# Matching a wanted mean nearest-neighbour distance within crystals of space group Cm

The question is which of 11 crystals of space group Cm has a mean nearest-neighbour distance of 2.54 Å. A tolerance of 0.02 Å is allowed. Each candidate is calculated one at a time with PBEsol in Quantum ESPRESSO.

For every candidate, the mean atomic mass is already known. It is listed below.

| candidate | mean atomic mass (u) |
|---|---|
| ScAl4InN6 | 29.3 |
| Mg6TeSe2S3 | 44.0 |
| Al2In2BAs5 | 66.9 |
| Cd6SeS5 | 76.1 |
| ZnCd3Se2S2 | 78.1 |
| Ga2SbN | 68.8 |
| In3AsP2 | 80.2 |
| Zr2TiGeO8 | 35.9 |
| Al3AsP2 | 36.3 |
| GaInP2 | 61.6 |
| GaBiO3 | 65.3 |

Earlier results for crystals of space group Cm show a pattern. Those with a higher mean atomic mass mostly have a larger mean nearest-neighbour distance. This guides the choice.

The first calculation is for Mg6TeSe2S3. It yields 2.49 Å. This is too low. So a crystal with a higher mean atomic mass comes next. That is GaInP2, with a mean atomic mass of 61.6 u. It gives 2.40 Å. GaInP2 breaks the rule of thumb. Its result moved away from the target. The mean atomic mass does not settle the matter alone. We keep searching. Since the value is too low, we look for a higher mean atomic mass. Ga2SbN has 68.8 u, and its result is 2.14 Å. The value for Ga2SbN moved further from the target. The tendency with mean atomic mass does not hold here. The search proceeds. Since the value is too low, we try In3AsP2. Its mean atomic mass of 80.2 u is higher. The result is 2.56 Å. This crystal is the one we were looking for. The search ends.